Calculations with GPAW 26.7.0 at the HSE06@PBE level are used to find the biaxial strain in the (001) plane at which P3N5 (Imm2) has a minimum direct gap of 4.665 eV ± 0.010 eV. Before the property calculations, each structure was relaxed with LDA. The permitted settings are -3.6, -2.4, -1.2 and 0 %. No other values can be requested.

A first calculation at 0 % gives 4.777 eV. The search started at an end of the setting range. That run gave a value above the target, so the remaining candidates all lie on one side of it. -2.4 % is next and gives 4.662 eV. That lies within the tolerance, so no further runs are made.